Question: which thickness of a film with (111) faces brings the electron affinity of Li2O (antifluorite) to 0.934 eV, within 0.005 eV? We use PBEsol calculations in Quantum ESPRESSO to find out. We did not relax the structures with the same method. The relaxation was done before, with r2SCAN. Only the settings 5.3, 7.9, 10.5 and 13.2 Å can be used for the runs.

Run 1 is at 13.2 Å. We get 0.911 eV.

The first setting was at the edge of the range. Its result is too low. The remaining settings all lie on one side of it. Next comes 7.9 Å, which gives 0.933 eV. With 0.933 eV at 7.9 Å, the target is met. In total we made two runs.